## Finding the biaxial strain in the (001) plane at which MgGeN2 (Pna2_1) reaches a chosen density

This part asks at which biaxial strain in the (001) plane the density of MgGeN2 (Pna2_1) comes to 4.32 g/cm³, with a tolerance of 0.01 g/cm³. To answer this, calculations were run with PBEsol in VASP. It should be kept in mind that runs are possible only at -1.5, -0.75, 0, +0.75 and +1.5 %.

The search starts at 0 %, where the result is 4.41 g/cm³.
The current result is too high. From physics it is known that stretching a crystal usually lowers its density. Following this, the next run used +0.75 % and gave 4.36 g/cm³.
The last two results suggest, using a straight line, that the target lies at about +1.35 %. The run at +1.5 %, the nearest available setting, gives 4.32 g/cm³.
This is within the tolerance of the target, so the search ends here.